The question is which of 11 crystals that contain titanium has a density of 6.2 g/cm³, within 0.3 g/cm³. We calculate the density for one candidate at a time, with PBE in VASP.

The following table gives the known mean atomic mass of the candidates.

```
candidate	structure	mean atomic mass (u)
TiTa3C4	Pmmm	80
HfTi2MoC4	P2/m	52
Hf2Ti3O10	R-3m	44
TiAlSb2	P-4m2	80
TiAlCoNi	P4mm	48
Y2HfTiO7	C2/m	47
TiIn3N4	Pm-3m	56
TiSiN2O	Cc	24
TiO	rock salt	32
ZrTi2NiSi4	Pm	45
TiReB	Fmmm	82
```

For crystals that contain titanium, earlier results indicate that the density is mostly higher when the mean atomic mass is higher. The next candidate is chosen with this in mind. We begin with TiReB. Result: 11.5 g/cm³. That is too high, so a crystal with a lower mean atomic mass is next: Y2HfTiO7, with a mean atomic mass of 47 u. It gives 4.9 g/cm³. Since we are below the target, we move to a higher mean atomic mass. TiIn3N4, at 56 u, gives 7.5 g/cm³. Joining the two latest results by a straight line, we expect the target near a mean atomic mass of 52 u. We take HfTi2MoC4, whose mean atomic mass of 52 u is nearest, and obtain 8.1 g/cm³. The result for HfTi2MoC4 moved away from the target, against the rule of thumb. So the mean atomic mass is not all that counts. We continue the search. We are above the target and go to a lower mean atomic mass: the calculation for TiAlCoNi, with a mean atomic mass of 48 u, yields 6.3 g/cm³. This value matches the target of 6.2 g/cm³, so the crystal is the one sought, and we stop here.